Task: find the biaxial strain in the (0001) plane at which the strain normal to the plane of AlCuTe2 (P3m1) reaches 0.6 %, within 0.1 %. Each trial is a PBEsol calculation in VASP. Runs can only be set up at the following settings: -1, -0.5, +0.5 and +1 %.

The first run, at −0.5 %, gives 0.3 %.

So far the result is too low, and it is known that a crystal that is stretched in a plane usually gets thinner across it. The search therefore continues with −1 % and obtains 0.6 %. With this, the result is within the tolerance and we stop after two runs.